GaBSbP (P3m1): biaxial strain in the (10-10) plane required for a specified in-plane stress

For GaBSbP (P3m1), the biaxial strain in the (10-10) plane is varied until the in-plane stress reaches −3.6 GPa within 0.3 GPa. All runs use PET-MAD-S 1.6 in UPET. The workflow accepts -1.6, -0.8, +0.8 and +1.6 % as settings and no others.

The initial run is made at +1.6 % and gives 3.2 GPa. The result is too high, and because more stretching needs more tensile stress, the search moves to −0.8 %. This run gives −1.7 GPa. The last two runs define a straight line that meets the target at about −1.73 %. The nearest possible setting, −1.6 %, yields −3.6 GPa. With this result inside the tolerance, the workflow finishes after three runs.